**A search over biaxial strain in the (010) plane for a chosen maximum atomic spin moment of NbVO4 (Cmmm)**

Calculations with PBEsol in Quantum ESPRESSO were used to determine at which biaxial strain in the (010) plane the maximum atomic spin moment of NbVO4 (Cmmm) came to 1.24 μB, within 0.01 μB. Runs were possible at -1, 0, +1 and +2 % and at no intermediate or further settings.

The search began at -1 %, which gave 1.16 μB. At the outermost setting the value was too low. This left the settings on one side only, and of these 0 % was taken next. It gave 1.20 μB. Drawing a straight line through the last two results placed the target near +1.0 %. The closest setting available was +1 %, and it gave 1.24 μB. The result lay within the tolerance of the target, so the search for 1.24 μB was complete after three runs.